Searching crystals of the NiAs type for a target minimum optical phonon frequency

Target: a minimum optical phonon frequency of 199 cm⁻¹, within 5 cm⁻¹. Candidates: 11 crystals of the NiAs type. I calculate them one by one with PET-MAD-S 1.6, in UPET 0.3.1. I start from the mean nearest-neighbour distances calculated earlier for each candidate.

| candidate | mean nearest-neighbour distance (Å) |
|---|---|
| InSn | 3.08 |
| AlN | 2.03 |
| NbN | 2.21 |
| PtGe | 2.59 |
| MoN | 2.17 |
| HfN | 2.29 |
| PdS | 2.54 |
| AlSn | 2.85 |
| GaSn | 2.91 |
| TiAs | 2.61 |
| PtSb | 2.78 |

Earlier results for crystals of the NiAs type show that those with a larger mean nearest-neighbour distance mostly have a lower minimum optical phonon frequency. I use this to choose candidates.

1. First candidate: PtSb. Result: 50 cm⁻¹.
2. Too low a result was obtained, and the next candidate, AlN, was picked for its smaller mean nearest-neighbour distance of 2.03 Å. Its result is 202 cm⁻¹.

That matches 199 cm⁻¹, so the search ends here.